# Finding the right biaxial strain in the (001) plane for the minimum optical phonon frequency of MgZnW2O8 (P2)

Our aim was to tune the biaxial strain in the (001) plane until the minimum optical phonon frequency of MgZnW2O8 (P2) came within 1 cm⁻¹ of 77 cm⁻¹. All runs were done in VASP with PBE. The calculations could be done at 0, +1, +2 and +3 % only.

The run at 0 % comes out at 87 cm⁻¹. The value from the first run, at the extreme setting, was too high. With only one direction left to go, we moved on to +1 %. This run gave 83 cm⁻¹. We moved in the right direction, just not far enough. Going on to +3 % gives 71 cm⁻¹. A linear estimate based on the last two runs gives about +2.0 %. We ran +2 %, as close to that as possible, and obtained 77 cm⁻¹. That lies within the tolerance of the target, so no more runs are needed.